Which pressure gives AlGa3As2P2 (Cm) the wanted mean nearest-neighbour distance

Search for AlGa3As2P2 (Cm): at what pressure is the mean nearest-neighbour distance equal to 2.360 Å, within 0.001 Å? Each run is an r2SCAN calculation in VASP. Runs are available only at 0, 1, 2 and 3 GPa.

Starting at 0 GPa gives 2.386 Å.

The value so far is too high. Since pressure usually brings the atoms closer together, the next setting is 2 GPa. It gives 2.368 Å.

A straight line through the last two runs reaches the target at about 2.9 GPa. The nearest setting available is 3 GPa. It gives 2.359 Å.

That is close enough to 2.360 Å. Search done after three runs.